To find a transverse speed of sound of 3.70 km/s, within 0.08 km/s, among 9 crystals of space group I-42m that contain oxygen, I ran PBEsol calculations in Quantum ESPRESSO for one candidate after another.

The mean atomic mass of each candidate is already known and is listed below.

| candidate | mean atomic mass (u) |
|---|---|
| Rb2KTaO8 | 43 |
| Cs3NbO8 | 52 |
| CaLi2SiO4 | 18 |
| Rb3TaO8 | 47 |
| MgZn2CdO4 | 41 |
| Li3NbO8 | 20 |
| Li3VO4 | 17 |
| CaLi2GeO4 | 24 |
| Rb3VO8 | 36 |

Among crystals of space group I-42m that contain oxygen, a higher mean atomic mass has generally gone together with a lower transverse speed of sound in earlier results. The selection here is guided accordingly.

The calculation for Li3NbO8, the first candidate, gives 3.03 km/s. Too low, so Li3VO4 was next, as its mean atomic mass of 17 u is lower. The result was 3.68 km/s. This crystal is accordingly the one that was being looked for, and no further candidates need to be examined.